For Sr2Cl2O (Cmmm), the pressure giving a lattice parameter b of 13.53 Å within 0.03 Å is sought by calculation (PET-OMAD-S, UPET 0.3.1). Only the following settings are open for runs: 0, 1.5, 3 and 6 GPa.

Starting at 3 GPa, the result is 13.18 Å. Current value: too low. Since pressure usually shortens the lattice parameters, the next setting is 0 GPa. Result: 13.54 Å.

The target was 13.53 Å, and this result is within tolerance. Done. By interpolation between the runs, the exact value 13.53 Å corresponds to about 0.08 GPa.